# Identification of a crystal with a specified effective electron mass among crystals that contain aluminium

From a set of 11 crystals that contain aluminium, a crystal with an effective electron mass of 0.246 mₑ, within 0.020 mₑ, is to be found by successive rVV10 calculations with the unnamed plane-wave code. The following table lists the candidates together with their minimum direct gap, taken from earlier calculations.

```
candidate,structure,minimum direct gap (eV)
AlGaBN3,Amm2,2.03
AlB5P6,P-62m,0.68
Al2Se5,C2/m,1.40
RbKAl2Cl8,Cmmm,3.49
AlGaBN3,P-3m1,1.42
Al2PN,P-6m2,0.97
Al2Bi2Te3S3,Pm,0.61
Al2GaB3N6,P-6m2,1.58
RbKAl2Br8,Cmmm,2.01
RbKAl2F8,Cmmm,6.89
AlBN2,P-3m1,2.03
```

For crystals that contain aluminium, it is known from earlier results that the effective electron mass is mostly larger where the minimum direct gap is larger. This relation is applied when candidates are chosen.

A value of 0.165 mₑ is obtained for Al2PN, the first candidate. As the result is too low, Al2GaB3N6 is calculated next, its minimum direct gap of 1.58 eV being larger. It yields 0.809 mₑ. A linear estimate from the last two results puts the target near a minimum direct gap of 1.05 eV. The nearest remaining candidate, Al2Se5, with 1.40 eV, yields 0.235 mₑ. This crystal is therefore the one sought, and the search was ended after three runs.